The aim is to identify which of 13 crystals that contain rubidium has a maximum zone-centre phonon frequency without LO shift of 281 cm⁻¹ within 20 cm⁻¹. Candidates are calculated one after another with PBEsol in GPAW. The following table lists the mean nearest-neighbour distance of every candidate, as known from earlier calculations.

```
candidate,structure,mean nearest-neighbour distance (Å)
RbLuO2,R-3m,2.3219
RbLaS2,R-3m,3.0028
RbK3Se2,P6/mmm,3.4181
RbNaF2,R-3m,2.4980
RbAgCl2,P-3m1,2.8769
RbCl,CsCl type,3.3593
Rb4PdPtC4,P-3m1,2.1520
RbScS2,R-3m,2.7545
RbLi2BiI6,Fm-3m,3.3539
Cs2RbI3,I4/mmm,3.7204
RbK5Br6,C2/m,3.2559
RbYS2,R-3m,2.8751
Rb2Se,antifluorite,3.4409
```

The choice of candidates is guided by earlier results for crystals that contain rubidium, in which a larger mean nearest-neighbour distance mostly goes with a lower maximum zone-centre phonon frequency without LO shift.

The first candidate is RbScS2, for which a maximum zone-centre phonon frequency without LO shift of 326 cm⁻¹ is obtained.

The last result exceeds the target. A candidate with a larger mean nearest-neighbour distance is therefore calculated: RbYS2 (2.8751 Å), which yields 269 cm⁻¹.

The target is thereby met within the tolerance, and this crystal is taken as the one looked for.